Let me now determine at which biaxial strain in the (001) plane the maximum zone-centre phonon frequency without LO shift of NbP (I4_1md) equals 299.56 cm⁻¹ to within 2.00 cm⁻¹. I calculate it with MACE-MPA-0, running MACE. The runs I have available cover -3, -2, -1 and 0 % and nothing in between.

To start, I take 0 % and get 279.96 cm⁻¹. Since the first run sat at the edge of the range and fell short, I can only move in one direction. I take -1 % and obtain 287.91 cm⁻¹.

A straight line through the last two runs reaches the target at about -2.5 %. The nearest setting available is -2 %, which gives 299.18 cm⁻¹. This is near enough to 299.56 cm⁻¹, and the search is finished.